We want to find the pressure at which WO3 (ReO3 type) has a band gap of 2.12 eV, within 0.01 eV. The runs are done with MN12-SX in VASP. Keep in mind that the geometries come from an HSE06 relaxation carried out beforehand. Keep in mind that calculations are available only at 0, 5, 10 and 20 GPa, so the answer has to be one of these settings.

Starting at 10 GPa, we find 2.06 eV. The value is below the target. With only one point we cannot yet tell the direction, so we try 20 GPa, which gives 2.13 eV. That is close enough to the target of 2.12 eV, and the search ends after two runs. An interpolation between the calculated points puts the exact value of 2.12 eV at roughly 18.57 GPa.